**Target work function in films with (111) faces**

We search 9 films with (111) faces for a work function of 3.594 eV, within 0.060 eV. One candidate is calculated at a time, with PBEsol in GPAW 26.7.0.

The table lists the mean nearest-neighbour distance of each candidate from earlier calculations.

```
candidate      crystal structure                     film  mean nearest-neighbour distance (Å)
Nb9Ga2Sn(111)                  –   7 Å, Ga at the surface                                 2.84
NiSi2(111)              fluorite                    6.2 Å                                 2.31
Y2Mg3In3(111)                  –  10 Å, Mg at the surface                                 3.15
Te(111)                    Pm-3m                    7.3 Å                                 2.99
Ni3Au2(111)                    –  10 Å, Au at the surface                                 2.44
Sc3Sn(111)            Cu3Au type                    5.1 Å                                 3.09
NiAu3(111)            Cu3Au type                    9.2 Å                                 2.73
Ta3Cu(111)            Cu3Au type                    9.3 Å                                 2.79
Pd3Sn(111)            Cu3Au type                   13.8 Å                                 2.78
```

Among films with (111) faces, a larger mean nearest-neighbour distance mostly goes with a smaller work function. Earlier results show this, and the search uses it.

The first candidate is Nb9Ga2Sn(111). Its work function comes out as 4.807 eV. Above the target, so we move to a larger mean nearest-neighbour distance. Sc3Sn(111) has 3.09 Å and gives 3.735 eV. A linear estimate from the last two results gives a mean nearest-neighbour distance of about 3.12 Å. The closest remaining candidate is Y2Mg3In3(111), at 3.15 Å. The result is 3.587 eV. The search is complete. This is the crystal it was looking for.